# Finding the strain along [11-20] under uniaxial stress that gives ZnCd2Cl6 (P-3m1) a chosen volume per atom

The question is which strain along [11-20] under uniaxial stress brings the volume per atom of ZnCd2Cl6 (P-3m1) to 24.16 Å³, within 0.02 Å³. Calculations with PBE+D3(BJ) in Quantum ESPRESSO 7.5 answer it. The available settings are 0, +1.5, +3 and +4.5 %. No others can be run.

First setting: 0 %. Result: 23.84 Å³.

The value so far is too low. It is known that stretching a crystal usually gives it more volume. This points to +1.5 %. The run there gave 23.95 Å³.

The linear estimate from the last two runs is about +4.4 %. The closest setting on offer is +4.5 %. The result is 24.15 Å³.

The result lies within the tolerance. No further runs are needed.